The strain along [100] under uniaxial stress is adjusted until the mean nearest-neighbour distance of HfTiN (Cmmm) lies within 0.0007 Å of 2.1341 Å. Each run uses optB88-vdW as implemented in CP2K. Runs could be carried out at -1.5, -1, -0.5 and 0 % and at no other setting.

A first calculation is made at -1.5 %. It yields 2.1212 Å. The last result was too low. The correction follows from the fact that stretching a crystal usually moves its atoms apart. The next run was made at -1 %. This gave 2.1267 Å. A linear estimate from the last two results points to about -0.33 %. The run at -0.5 %, the closest available setting, gives 2.1309 Å. A linear estimate puts the target at roughly -0.12 %. The nearest setting, 0 %, gives 2.1343 Å. The result meets the target of 2.1341 Å within the tolerance. No further run is needed, and the search ends after four runs.